# NiBiO3 (R3c): determination of the biaxial strain in the (0001) plane that yields a specified mean nearest-neighbour distance

For NiBiO3 (R3c), the biaxial strain in the (0001) plane was sought at which the mean nearest-neighbour distance equals 2.0107 Å to within 0.0010 Å, using VASP 6.6.1 with PBEsol. No settings other than -1, -0.5, 0, +0.5 and +1 % are accessible in the calculations.

An initial calculation at -0.5 % resulted in 2.0143 Å. As the result is too high and stretching a crystal usually moves its atoms apart, the search was moved accordingly. With -1 %, 2.0112 Å was obtained. This lies within the tolerance, and the search was completed.